Here we look for a biaxial strain in the (111) plane that brings the volume per atom of AlFe3 (Fm-3m) to 11.14 Å³. The tolerance is 0.04 Å³. The runs use PBEsol in the unnamed plane-wave code. Pick from -2, -1, 0, +1 and +2 %. Those are the only settings we can run.

The first run, at +2 %, gives 11.71 Å³.

The last value was too high. Since stretching a crystal usually gives it more volume, the right move is toward +1 %. The result there is 11.52 Å³.

Draw a straight line through the last two results. It hits the target near -1.0 %. We run at -1 %, the closest setting we have, and get 11.16 Å³.

That falls within the tolerance. We are done after three runs.

The table below lists all of these runs, in the order they were made.

```
strain (%),volume per atom (Å³)
2,11.71
1,11.52
-1,11.16
```